Screening sheets that contain tellurium by work function

Which of 10 sheets that contain tellurium has a work function of 4.41 eV, within 0.02 eV? I calculate the work function with PBE+D3(BJ) in Quantum ESPRESSO 7.5, one candidate at a time. Earlier calculations give the mean nearest-neighbour distance of each candidate, listed in the table below.

```
candidate                     form  mean nearest-neighbour distance (Å)
B2TeS2       turned 180°, S over B                                2.046
CuTe                      2 layers                                2.593
In2Te3                single layer                                2.929
SnTe2      turned 180°, Te over Sn                                2.972
InSbTe3               single layer                                2.974
In3Te4                single layer                                2.935
LaTe3                     2 layers                                3.169
Ge2P2Te         parallel, P over P                                2.379
SiTe2                     5 layers                                2.713
As2TeC2                   2 layers                                2.077
```

Earlier results on sheets that contain tellurium link a larger mean nearest-neighbour distance to a larger work function in most cases, and I rely on that when picking candidates.

I begin the search with B2TeS2 and obtain a work function of 3.71 eV.

The result lies below the target. Next I take SiTe2, with a larger mean nearest-neighbour distance of 2.713 Å, and obtain 4.73 eV.

The linear estimate from the last two results is a mean nearest-neighbour distance of about 2.504 Å. Among the remaining crystals, CuTe with 2.593 Å is nearest, and its result is 4.40 eV.

This crystal meets the requirement, so no further candidates need to be checked.